### Search over biaxial strain in the (0001) plane for a target band gap of Bi2Te3 (R-3m)

Runs with PBE+D3(BJ) in VASP were carried out on Bi2Te3 (R-3m) to find the biaxial strain in the (0001) plane that gives a band gap of 0.341 eV, within 0.007 eV. For this question, results can be obtained at -2.25, -1.5, -0.75 and 0 % only.

A first run was made at 0 %, giving 0.250 eV. The first run used an extreme setting and gave too low a value. The search can therefore proceed in one direction only, and -0.75 % is selected next. The result is 0.293 eV. According to a straight line through the last two points, the target lies at about -1.59 %. A run at the nearest setting, -1.5 %, yielded 0.338 eV. The result lies within the tolerance of the target, and no further runs are made. In total, three runs were required.